Worked example: searching crystals of four elements for a given Debye temperature

Suppose a Debye temperature of 526.00 K is required, within 20.00 K. Which of 10 crystals of four elements provides it? We calculate candidates one at a time, using the unnamed code with r2SCAN. For each candidate, the volume per atom from earlier calculations is listed here.

| candidate | structure | volume per atom (Å³) |
|---|---|---|
| AlIn2Fe3Co6 | Immm | 12.524 |
| Hf2SiGeO8 | Cmmm | 10.535 |
| Mn2CdReGe2 | Cccm | 17.811 |
| GaIn3Sb2As2 | Fmm2 | 30.174 |
| ZnFe2Co4Si | P4/nmm | 11.064 |
| AlGaSbP | Pmm2 | 24.498 |
| InCuSeS | Pm | 22.827 |
| Mg2Sb3AsO12 | Cmm2 | 10.745 |
| BaSr3Sb2O | I4mm | 32.104 |
| KLaHfO4 | P4/nmm | 15.726 |

For crystals of four elements, a larger volume per atom mostly goes with a lower Debye temperature, as earlier results show. We use this to choose. To start, we take Mg2Sb3AsO12, which gives 658.84 K. Too high, then. Next is Mn2CdReGe2, whose volume per atom of 17.811 Å³ is larger, and it yields 324.59 K. By a straight line through the two latest results, the target lies near a volume per atom of 13.553 Å³. Trying AlIn2Fe3Co6 (12.524 Å³) gives 452.43 K. To bring the value up, the next candidate has a smaller volume per atom: ZnFe2Co4Si (11.064 Å³). It returns 537.10 K. With this crystal the search ends after four runs.